**Finding the biaxial strain in the (100) plane that gives Si7Ge (Amm2) its target mean nearest-neighbour distance**

The question for Si7Ge (Amm2) is at which biaxial strain in the (100) plane its mean nearest-neighbour distance reaches 2.3425 Å, within 0.0010 Å. We answer it with Tersoff calculations in LAMMPS 22 Jul 2025. The choice is restricted to the settings we can actually run, which are -1, -0.5, 0, +0.5 and +1 %.

The first run, at +1 %, gives 2.3672 Å.

So far the result is too high. We know that stretching a crystal usually moves its atoms apart, so that points to 0 % as the next setting. It gives 2.3572 Å.

From the last two runs, a linear estimate lands at about -1.47 %. The closest setting we can use is -1 %. Result: 2.3432 Å.

That result is within the tolerance, which wraps up the search after three runs.